The question is which strain along [1-100] under uniaxial stress gives RbVBr3 (P6_3/mmc) a transverse strain of -0.16 %, within 0.03 %. Runs at several settings with r2SCAN in VASP 6.6.1 answer it. For reference, the available settings are -1.5, -0.75, +0.75 and +1.5 %, and no others.

At -1.5 %, the first calculation yields 0.35 %. The value so far is too high. Since a crystal that is stretched in one direction usually shrinks across it, the next run moves to -0.75 %, which gives 0.16 %.

A linear estimate based on the two most recent runs points to about +0.51 %. Running at the nearest setting, +0.75 %, gives -0.15 %. This falls within the tolerance, so the search is complete.